Runs with PBEsol in VASP are used to find a crystal with a minimum direct gap of 0.54 eV, within 0.10 eV. There are 10 crystals of space group Amm2 that contain sulfur to choose from, and they are calculated one at a time. The table shows the mean nearest-neighbour distance for each candidate. These values were obtained in earlier calculations.

| candidate | mean nearest-neighbour distance (Å) |
|---|---|
| ZrHf3S8 | 2.5145 |
| MgCdS2O8 | 1.5879 |
| Mg3CdSeS3 | 2.4762 |
| KScPb2S6 | 2.4382 |
| SrCdS2O8 | 1.6381 |
| CsNbS3 | 2.5109 |
| SrHf2PbS6 | 2.5711 |
| Ge2Pb4TeSe4S | 2.8034 |
| Zr2HfTiS8 | 2.4189 |
| CaCdS2O8 | 1.6209 |

Within crystals of space group Amm2 that contain sulfur, the minimum direct gap is mostly smaller where the mean nearest-neighbour distance is larger. This rule from earlier results directs the search.

A first calculation for ZrHf3S8 yields a minimum direct gap of 0.68 eV.

The target is lower than this. A larger mean nearest-neighbour distance is needed. SrHf2PbS6, with 2.5711 Å, yields 0.93 eV.

The result for SrHf2PbS6 moved away from the target, against the rule of thumb. So the mean nearest-neighbour distance is not all that counts. The search goes on. Being too high, the result calls for a larger mean nearest-neighbour distance. Ge2Pb4TeSe4S, with 2.8034 Å, gives 0.50 eV.

This value is close enough to the target. No further crystal is checked.